Let's find which thickness of a film with (11-20) faces brings the mean nearest-neighbour distance of MnCo (WC type) to 2.4146 Å, within 0.0006 Å. The calculations use PET-OMat-S in UPET. The set of possible runs is limited to 4.9, 6.1, 7.3 and 8.5 Å.

Starting at 4.9 Å, the result is 2.3831 Å. So the opening run was at the edge of the range, and it gave too low a value. There is no room to go further out, which means every remaining candidate is on one side. We take 7.3 Å next and get 2.4159 Å. Somewhere between 4.9 Å and 7.3 Å the target must be reached, so we try 6.1 Å next and get 2.4143 Å. So the result falls within the tolerance, and the search is finished after three runs.